**Selecting a crystal from crystals of space group P2/m by its formation energy**

Here 9 crystals of space group P2/m are screened for a formation energy of -1.7431 eV/atom, within 0.0400 eV/atom. The formation energy of each candidate is computed separately with SevenNet-l3i5+D3(BJ) in SevenNet.

The candidates are listed below together with their volume per atom. Each value is taken from earlier calculations.

| candidate | volume per atom (Å³) |
|---|---|
| Sc5InN6 | 11.5 |
| ZrHf3S8 | 21.8 |
| Sc5GaN6 | 11.0 |
| Sc5AlN6 | 10.8 |
| BiSbTe3 | 32.5 |
| SiGeSn2O8 | 10.5 |
| ZrPtS4 | 19.4 |
| ZrHfS4 | 21.9 |
| TiPtS4 | 18.2 |

Among crystals of space group P2/m, a larger volume per atom mostly goes with a higher formation energy, as earlier results show. The search uses this to choose the next candidate. Sc5AlN6 is calculated first. The result is -1.9424 eV/atom. Being below the target, this calls for a candidate with a larger volume per atom. Sc5InN6, at 11.5 Å³, gives -1.7327 eV/atom. This crystal is therefore the one that was sought.